### Pressure as a handle on the volume per atom of CdO (CsCl type)

What we want is the pressure at which CdO (CsCl type) has a volume per atom of 11.3 Å³, give or take 0.1 Å³. To find it, we run vdW-DF-cx calculations in Quantum ESPRESSO. The runs available to us cover 0, 3, 6 and 12 GPa, and nothing in between.

We start at 6 GPa and get 11.6 Å³. With the value too high, and given that pressure lowers the volume per atom, the next setting to try is 12 GPa. It gives 11.3 Å³. That is within the tolerance, so we stop.